The search covers 11 crystals of space group I222 and looks for a lattice parameter b of 7.5359 Å within 0.0400 Å. Each candidate is calculated in turn with PET-MAD-S 1.6 in UPET.

Candidates and their known mean atomic mass:

| candidate | mean atomic mass (u) |
|---|---|
| SrAu2SiS4 | 79.74 |
| GaInS2 | 62.17 |
| BaTiAg2Se4 | 89.60 |
| BaAg2SnSe4 | 98.46 |
| GaInSe2 | 85.62 |
| Na4VSbAs4 | 56.44 |
| Na4NbSbAs4 | 60.63 |
| CaAu2SiS4 | 73.79 |
| GaInTe2 | 109.94 |
| Au2SiPbS4 | 94.68 |
| Na4TaSbAs4 | 69.44 |

In earlier results on crystals of space group I222, mean atomic masses and lattice parameters b mostly rise together, a higher mean atomic mass going with a larger lattice parameter b. The search relies on this. Run 1: Na4TaSbAs4, giving 7.0778 Å. To raise the result, GaInSe2 is tried, with a higher mean atomic mass of 85.62 u. It gives 7.9431 Å. From a straight line through the last two runs, the target lies near a mean atomic mass of 78.01 u. SrAu2SiS4 (79.74 u) is nearest among the rest and gives 7.5400 Å. With this crystal the target 7.5359 Å is met, and the search ends after three runs.